On the biaxial strain in the (001) plane required for a prescribed band gap of SiGe5N8 (Pm)

We determine the biaxial strain in the (001) plane at which the band gap of SiGe5N8 (Pm) reaches 2.981 eV to within 0.020 eV, using r2SCAN calculations performed with GPAW. The set of settings at which runs were possible comprises -0.8, 0, +0.8 and +1.6 % and no others.

A first calculation is made at 0 %, giving 3.092 eV.

The first value is above the target, and a single point cannot show the trend. A run at +1.6 % therefore follows, giving 2.839 eV.

The straight line through the preceding two runs meets the target at roughly +0.70 %. At the nearest available setting, +0.8 %, the result is 2.983 eV.

This meets the target: at +0.8 %, the value is 2.983 eV, after three runs in total.